Worked exercise: using SevenNet-l3i5 in SevenNet 0.13.0, determine the biaxial strain in the (001) plane for which the in-plane stress of ZrHfVN3 (Imm2) equals -4.70 GPa to within 0.80 GPa. The calculations can be carried out only at the following settings: -2, -1, +1 and +2 %.

Starting at -2 %, the result is -8.79 GPa. It is known that more stretching needs more tensile stress. With the present result too low, that points us towards -1 %, and the calculation there gives -4.22 GPa. This lies within the tolerance, so we are finished after two runs. If we interpolate between the calculated points, exactly -4.70 GPa corresponds to about -1.11 %.